At which share of S replaced by Se does the transverse speed of sound of SrS (rock salt) come to 2.487 km/s, within 0.030 km/s? Calculations with PET-OMAD-S in UPET 0.3.1 answer this. Calculations can be carried out for 0, 25, 50, 75 and 100 % only, and at no other setting.

Starting at 25 %, the calculation gives 2.780 km/s.

The result is above the target. A second run at 0 % is needed to see which way to go, and it gives 2.934 km/s.

Drawing a straight line through the last two points puts the target near 73 %. The run at 75 %, the closest available setting, gives 2.538 km/s.

Continuing in the same direction, the run at 100 % gives 2.398 km/s.

The results for the adjacent settings 75 % and 100 % enclose 2.487 km/s, yet each lies outside the tolerance. The closest result belongs to 75 % and amounts to 2.538 km/s. Joining the two results by a straight line gives an estimate of about 84 % for the target.